Among 12 crystals of space group P3m1, I searched for one with a Fermi velocity within 0.2 ×10⁵ m/s of 4.7 ×10⁵ m/s, calculating the candidates one at a time with PBE in CP2K. For the structures I relied on a prior relaxation with PBEsol. Below, each candidate is listed with its known mean atomic mass.

<table>
<tr><th>candidate</th><th>mean atomic mass (u)</th></tr>
<tr><td>CoNiSbAs</td><td>79</td></tr>
<tr><td>InAuPdSn</td><td>134</td></tr>
<tr><td>TiNbCN</td><td>42</td></tr>
<tr><td>VMoSiC</td><td>47</td></tr>
<tr><td>NiAuPdSn</td><td>120</td></tr>
<tr><td>NiIr2Ru</td><td>136</td></tr>
<tr><td>TiTaCN</td><td>64</td></tr>
<tr><td>InCuAu2</td><td>143</td></tr>
<tr><td>CrMoN2</td><td>44</td></tr>
<tr><td>NbWMo</td><td>124</td></tr>
<tr><td>TiVCN</td><td>31</td></tr>
<tr><td>WMoB</td><td>97</td></tr>
</table>

Among crystals of space group P3m1, earlier results show that those with a higher mean atomic mass mostly have a higher Fermi velocity. I used this to guide the choice.

For the first candidate, TiNbCN, the Fermi velocity is 2.5 ×10⁵ m/s.

That is too low, so I turned next to a crystal with a higher mean atomic mass: CoNiSbAs, whose mean atomic mass is 79 u. It gives 4.6 ×10⁵ m/s.

This is the crystal sought, with a value that matches 4.7 ×10⁵ m/s within the tolerance.